The question is which of 13 crystals that contain copper comes within 0.2 μB of a maximum atomic spin moment of 7.1 μB. Calculations with PBE+U in VASP 6.6.1 check one candidate at a time.

Each candidate already has a calculated volume per atom. The values are these:

<table>
<tr><th>candidate</th><th>volume per atom (Å³)</th></tr>
<tr><td>LiFeCuF4 (P4_122)</td><td>13.23</td></tr>
<tr><td>VMnCuO4 (Cmcm)</td><td>12.12</td></tr>
<tr><td>Li3V2CuO6 (C2/m)</td><td>9.47</td></tr>
<tr><td>GdMgCu5 (Pnma)</td><td>15.78</td></tr>
<tr><td>Gd3CoCu3Au2 (R-3)</td><td>19.77</td></tr>
<tr><td>EuMg2Cu9 (P6_3/mmc)</td><td>15.27</td></tr>
<tr><td>KNiCu2F7 (C2/c)</td><td>13.51</td></tr>
<tr><td>KMnCuF6 (P-1)</td><td>16.11</td></tr>
<tr><td>V2CrCuO6 (C2)</td><td>10.39</td></tr>
<tr><td>CsFeCuF6 (C2/c)</td><td>16.47</td></tr>
<tr><td>V2CoCuO7 (C2)</td><td>13.95</td></tr>
<tr><td>CaV4Cu3O12 (C2/m)</td><td>10.15</td></tr>
<tr><td>RbFeCu2O3 (Pnma)</td><td>17.32</td></tr>
</table>

Earlier results for crystals that contain copper show a trend: the volumes per atom and maximum atomic spin moments mostly rise together. This trend steers the choice of the next candidate. The search begins with CaV4Cu3O12, whose maximum atomic spin moment is 1.0 μB. The result falls short of the target. We move to a larger volume per atom and pick Gd3CoCu3Au2 (19.77 Å³), which gives 7.0 μB. This crystal meets the target of 7.1 μB. The search ends after two runs.